**Band gap across crystals of space group P4/nmm: search for a target value**

Goal: among 9 crystals of space group P4/nmm, find one with a band gap of 1.122 eV within 0.060 eV. Each candidate is calculated in turn with revTPSS using VASP 6.6.1. Known values of mean atomic mass for the candidates are as follows.

| candidate | mean atomic mass (u) |
|---|---|
| NaMgAs | 41 |
| SrGeN2 | 47 |
| MgCuAs | 54 |
| CsMgBi | 122 |
| NaMgSb | 56 |
| NaMgBi | 85 |
| KMgP | 31 |
| YAuAs2 | 109 |
| KMgAs | 46 |

Earlier results for crystals of space group P4/nmm show that those with a higher mean atomic mass mostly have a smaller band gap. This guides the choice.

Starting with NaMgBi gives 0.259 eV.

Below target, so the search moves to a lower mean atomic mass: KMgAs at 46 u gives 1.400 eV.

From the last two results, a straight line points to a mean atomic mass near 56 u. Running NaMgSb, at 56 u, gives 1.102 eV.

That matches the target of 1.122 eV, so this is the crystal the search was looking for. Total: three runs.